Calculations with PBE in the unnamed code determine the pressure at which the density of Si (Ia-3) comes to 2.50 g/cm³, within 0.01 g/cm³. The available settings are limited to -2, -1, 0, 0.3, 0.7, 3, 5, 7.5 and 10 GPa.

The first run, at 0 GPa, gives 2.53 g/cm³. It is known that pressure raises the density. The value so far being too high, −2 GPa was chosen next and gave 2.46 g/cm³.

A linear estimate points to roughly −0.86 GPa, so the next run is at the nearest setting, −1 GPa. It gives 2.50 g/cm³. The value is close enough to the target, so no further run is needed. The search took three runs.